# Screening of crystals of space group R3 for a given elastic constant C44

Calculations with PBE in the unnamed code are used to find which of 12 crystals of space group R3 has an elastic constant C44 of 30.79 GPa to within 4.00 GPa, treating one candidate at a time.

The table below lists the volume per atom of each candidate, as obtained in earlier calculations.

| candidate | volume per atom (Å³) |
|---|---|
| Li3SI | 21.249 |
| TaWMoN3 | 10.481 |
| AlGa5As6 | 23.663 |
| HfCd2SnO6 | 12.989 |
| LaGaB2O6 | 12.039 |
| Mg2HfSiO6 | 10.275 |
| VCr2AlO6 | 9.726 |
| Al3GaO6 | 9.071 |
| Sc2AlGaO6 | 10.518 |
| ScAlIn2O6 | 11.682 |
| LuAlGa2O6 | 10.535 |
| Ge3Sn3As8 | 26.103 |

In earlier results for crystals of space group R3, the volumes per atom and elastic constants C44 mostly move in opposite directions: a larger volume per atom goes with a lower elastic constant C44. The search draws on this. Beginning with Al3GaO6, the calculation yields an elastic constant C44 of 110.38 GPa. Because the result lies above the target, the choice falls on a crystal with a larger volume per atom, namely AlGa5As6 (23.663 Å³). The calculated value is 32.83 GPa. This crystal is therefore the one sought, and the search ends here.